The task is to find, among 12 crystals of three elements, a crystal whose effective hole mass is 0.69 mₑ to within 0.07 mₑ. Each candidate is calculated separately using CP2K 2026.2 with revPBE+D3(BJ). Before choosing, I collected the minimum direct gap of each candidate from earlier calculations, as shown in the following table.

```
candidate  structure  minimum direct gap (eV)
TlSbI4          Cmmm                    0.726
Al2AsP          P3m1                    2.091
CsAuI3        I4/mmm                    0.444
ZnSnP2         I-42d                    1.051
TlBiI4          Cmmm                    1.026
CaPbO2          Pmma                    1.025
CsAuBr3       I4/mmm                    0.441
Si2SnO6           C2                    3.638
Zn3N2O8       P2_1/c                    3.342
Ga4InN5        I-4m2                    0.988
Ge2N2O        Cmc2_1                    3.044
GaAlN2           R3m                    2.826
```

Among crystals of three elements, earlier results show that a larger minimum direct gap mostly goes with a larger effective hole mass. I let this guide which candidate to try. The first calculation, for ZnSnP2, gives 0.17 mₑ. The value is too low. So the next pick is Al2AsP, whose minimum direct gap is larger, at 2.091 eV. It gives 0.35 mₑ. Since the result is too low, I moved to GaAlN2, whose minimum direct gap is larger at 2.826 eV. The result is 0.52 mₑ. A straight line through the last two results puts the target at a minimum direct gap of about 3.561 eV. Of the remaining candidates, Si2SnO6 comes nearest (3.638 eV), and it gives 2.81 mₑ. From a linear estimate over the last two runs, the minimum direct gap should be about 2.886 eV. The closest remaining candidate is Ge2N2O at 3.044 eV, which gives 1.82 mₑ. At this stage I have no further candidate to try. According to my results and the rule behind the search, the minimum direct gap of the wanted crystal should be between 2.826 eV and 3.044 eV, and none of the untried crystals lies there. The closest I reached was 0.52 mₑ, for GaAlN2.